The question considered here is the biaxial strain in the (110) plane at which SnO2 (rutile) attains a maximum zone-centre phonon frequency without LO shift of 754.8 cm⁻¹, with a tolerance of 2.0 cm⁻¹. Calculations with PET-MAD-S 1.6+D3(BJ), carried out in UPET 0.3.1, are used to answer it. Calculations are available only at -0.75, 0, +0.75 and +1.5 %.

Starting at -0.75 %, the calculation gives 784.0 cm⁻¹.

A value that is too high at the very edge of the range leaves only one direction open. Accordingly, 0 % is tried next, with a result of 766.8 cm⁻¹.

On a linear estimate from the last two points, the target would be met at about +0.52 %. A run at +0.75 %, the nearest setting available, gives 755.5 cm⁻¹.

This lies within the tolerance, and no further runs are required.

The runs described above are listed below in the order in which they were carried out.

```
strain (%)	max. phonon at Γ, no LO shift (cm⁻¹)
-0.75	784.0
0	766.8
0.75	755.5
```